We look among 14 films that contain ruthenium for one whose work function equals 5.1 eV to within 0.1 eV. Each candidate in turn receives a PBE calculation in CP2K 2026.2. Earlier calculations give the mean nearest-neighbour distance of each candidate, as the following table lists.

\begin{tabular}{lrrr}
\hline
candidate & crystal structure & film & mean nearest-neighbour distance (Å) \\
\hline
LaPdRuSn2(100) & I-4m2 & 8.9 Å & 2.70 \\
NbRuO4(010) & Cmmm & 9.9 Å & 1.99 \\
Al4RuOs(100) & C2/m & 4.2 Å & 2.61 \\
RuO2(100) & rutile & 6.7 Å & 1.93 \\
TiRu2W(110) & P4/mmm & 8.4 Å & 2.61 \\
RuGe(001) & P2\_13 & 4.8 Å & 2.43 \\
RuWO4(100) & – & 10 Å, O at the surface & 1.92 \\
Al4CoRu(11-20) & R-3m & 6.1 Å & 2.43 \\
NiRuGe2(100) & Pmn2\_1 & 7.9 Å & 2.40 \\
NiPtRu2(110) & P4mm & 3.8 Å & 2.48 \\
NiCuRu2(100) & – & 8 Å, Cu at the surface & 2.52 \\
BaRu2As2(101) & I4/mmm & 11.9 Å & 2.63 \\
IrRu(11-20) & WC type & 5.5 Å & 2.58 \\
NiRuSi2(110) & – & 8 Å, Ru at the surface & 2.44 \\
\hline
\end{tabular}

The choice of the next candidate follows a trend seen in earlier results for films that contain ruthenium: a larger mean nearest-neighbour distance mostly comes with a smaller work function.

The search starts with TiRu2W(110). Its work function is 4.6 eV. This result is too low, so we turn to a crystal with a smaller mean nearest-neighbour distance: NiRuGe2(100), whose mean nearest-neighbour distance is 2.40 Å. It gives 4.6 eV. Too low a value calls for a smaller mean nearest-neighbour distance. With 1.99 Å, NbRuO4(010) fits, and its calculation yields 5.1 eV. Here the result agrees with the target of 5.1 eV, which identifies this crystal as the one sought.